Which of 9 crystals that contain phosphorus has a band gap of 1.7 eV, within 0.1 eV? The band gap is calculated for one candidate at a time with r2SCAN in VASP. The calculations start from structures that had already been relaxed with PBE.

The following table gives the mean atomic mass, already known, for each candidate.

| candidate | mean atomic mass (u) |
|---|---|
| Al2Ga3P5 (R3m) | 41.8 |
| LuNi2P2C (I4/mmm) | 61.1 |
| CsMn2P2 (I4/mmm) | 60.9 |
| Sb2AsPF (C2/m) | 73.7 |
| Al5AsP4 (R3m) | 33.4 |
| GaIn3P4 (Cm) | 67.3 |
| Al3Ga2As3P2 (R3m) | 50.7 |
| Ta2AsP (P-6m2) | 116.9 |
| Al4AsP3 (R3m) | 34.5 |

In earlier results on crystals that contain phosphorus, the band gap was mostly smaller for those with a higher mean atomic mass. This trend guides the choice.

The first candidate is CsMn2P2, with a band gap of 0.0 eV.

Since the value falls short of the target, we pick Al4AsP3, with a lower mean atomic mass of 34.5 u. Its result is 1.7 eV.

This is the crystal the search was looking for. It took two runs.